## A hunt through crystals that contain nickel for a given maximum zone-centre phonon frequency without LO shift

The task: find, among 10 crystals that contain nickel, a crystal whose maximum zone-centre phonon frequency without LO shift comes within 9 cm⁻¹ of 374 cm⁻¹. UPET 0.3.1 computes one candidate after the other with PET-OMat-S. The following table gives the known mean atomic mass of each candidate.

```
candidate     structure  mean atomic mass (u)
TaNiSiGe             Pm                  85.1
Fe2Ni3Au3          Pmmm                 109.8
TiCoNiSi6          I4mm                  37.1
NiSe           P4_2/mmc                  68.8
NiAg3        Cu3Au type                  95.6
Li2NiAg4Pt         R-3m                  87.4
CoNiCu2            Cmmm                  61.2
LuCoNiO4            R3m                  50.9
CoNi2Sn6           Immm                  98.7
CoNi2Mo2Si4        P3m1                  53.4
```

For crystals that contain nickel, earlier results link the two properties in opposite directions: where the mean atomic mass is higher, the maximum zone-centre phonon frequency without LO shift is mostly lower. That pattern steers the search.

1. For LuCoNiO4, the first candidate, the calculation returns 648 cm⁻¹.
2. Since the value lies above the target, we choose CoNi2Sn6 for its higher mean atomic mass, 98.7 u. Its result is 183 cm⁻¹.
3. On a straight line, the target sits at a mean atomic mass around 79.1 u. We pick TaNiSiGe, whose mean atomic mass of 85.1 u comes closest, and obtain 370 cm⁻¹.

The result meets the target of 374 cm⁻¹, so this crystal is the answer.